Using PBE in SIESTA, candidates from 9 crystals that contain lithium are calculated one after the other until one has an elastic constant C13 within 0.90 GPa of 38.68 GPa.

The table below collects the formation energy of each candidate, known from previous calculations.

```
candidate,structure,formation energy (eV/atom)
Li6LaSc,R-3m,0.21
Li2CuS2,P-4m2,-0.82
Li2NiH4,I4/mmm,-0.27
NaLiNb2O4,P-3m1,-2.37
Li2La,P6/mmm,0.10
Li5GaTeN2,P4/mmm,-0.54
Li6TeC,P-6m2,-0.13
Li6CS,P-6m2,-0.31
Ca4Li2ZnCd,R-3m,-0.15
```

Previous data on crystals that contain lithium link a higher formation energy to a lower elastic constant C13 in most cases, and that steers which candidate comes next. A first calculation on Li2CuS2 returns 26.48 GPa. Since this falls short, a candidate with a lower formation energy is chosen: NaLiNb2O4 (-2.37 eV/atom), which returns 38.89 GPa. Found it. This crystal meets the tolerance after two runs.